At which share of Ga replaced by Al does the density of Ga2In2AsP3 (R3m) come to 4.559 g/cm³, within 0.030 g/cm³? This was answered with GFN1-xTB calculations in tblite. Runs were possible only at 0, 25, 50, 75 and 100 %.

The search started at 100 %, which gave 3.900 g/cm³.

Since the opening run sat at the edge of the available settings and came out too low, only one direction was left to search. 50 % followed and returned 4.245 g/cm³.

A linear estimate from the last two runs put the target near 4 %. The run at 0 %, the closest setting available, gave 4.563 g/cm³.

As this lay within the tolerance, the search stopped here, having used three runs.